# Setting the volume per atom of LuYGa2O6 (I-42m): a search over pressure

At which pressure does the volume per atom of LuYGa2O6 (I-42m) reach 10.761 Å³, within 0.030 Å³? This is answered with PBE calculations in VASP 6.6.1. The available settings are limited to 0, 2.5, 5, 7.5 and 10 GPa.

The first run, at 0 GPa, gives 11.118 Å³. The last result was too high. Given that pressure lowers the volume per atom, 2.5 GPa is chosen next. It yields 10.961 Å³. A straight line through the last two runs reaches the target at about 5.7 GPa. The nearest available setting, 5 GPa, gives 10.817 Å³. The value moved toward the target without reaching it, so the next run goes further, to 7.5 GPa. It gives 10.683 Å³. The search stops with no accepted setting. The results for 5 GPa and 7.5 GPa, which are neighbouring settings, enclose the target of 10.761 Å³, but both miss the tolerance. 5 GPa gives the nearest value, 10.817 Å³. A linear estimate places the target near 6.0 GPa.